For GaSb (wurtzite), we searched for the pressure at which the change in volume per atom equals -1.9 % to within 0.2 %, using PBEsol as implemented in VASP. Only the settings 1, 2, 3 and 4 GPa are accessible in these calculations.

The first run, at 3 GPa, gives -5.0 %. This is too low, and a single run does not show in which direction to move, so a second run was made at 2 GPa. It gives -3.5 %. Fitting a straight line to the last two points gives an estimate of about 0.9 GPa. The next run is at the nearest available setting, 1 GPa, and gives -1.9 %. That result lies within the tolerance, so the search stops after three runs.